The aim is to find the biaxial strain in the (110) plane at which BaSrHfTiO6 (F-43m) has a density of 6.693 g/cm³, within 0.020 g/cm³. The runs were made with PBE in VASP. Only the settings 0, +1.2, +2.4 and +3.6 % are available for runs.

At +1.2 %, the first run yields 6.599 g/cm³. Here the value is too low, and stretching a crystal usually lowers its density. This points to 0 % as the next setting, which yields 6.703 g/cm³. This meets the target of 6.693 g/cm³ within the tolerance, and no further runs are needed.